Runs with LDA (VWN) in FLEUR MaX-R8.1 are used to determine the biaxial strain in the (001) plane at which Ti2CN (P4/mmm) has a Fermi velocity of 5.73 ×10⁵ m/s, within 0.01 ×10⁵ m/s. All structures used here had previously been relaxed with PBEsol. The settings open to calculation are limited to 0, +1, +2 and +3 %.

The search begins at +2 %, which gives 5.81 ×10⁵ m/s. Too high, but with only one point the direction is unclear. A second run at 0 % gives 6.02 ×10⁵ m/s.

A linear estimate from the last two runs puts the target at roughly +2.8 %. The closest setting available is +3 %, and it gives 5.72 ×10⁵ m/s. As this is within the tolerance around the target, the search ends.